We now ask at which strain along [0001] under uniaxial stress the density of Pb2SeS (R-3m) reaches 7.506 g/cm³, to within 0.005 g/cm³, and we answer this with calculations using MACE-MPA-0 in MACE. In answering this, we are restricted to the settings at which a run can be made, namely 0, +1.5, +3 and +4.5 %.

The first run, at 0 %, gives 7.595 g/cm³. So far the result is too high. Physics tells us that stretching a crystal usually lowers its density, and following that hint we move to +3 %, where the value comes out at 7.533 g/cm³. By a linear estimate from the last two runs, the target should lie at about +4.3 %. The run at +4.5 %, the nearest setting available, gives 7.503 g/cm³. The result therefore lies close enough to the target of 7.506 g/cm³, and we stop after three runs.

To summarise the procedure, the table lists every run described so far, in the sequence in which it was performed.

```json
[
  {"strain (%)": 0, "density (g/cm³)": 7.595},
  {"strain (%)": 3, "density (g/cm³)": 7.533},
  {"strain (%)": 4.5, "density (g/cm³)": 7.503}
]
```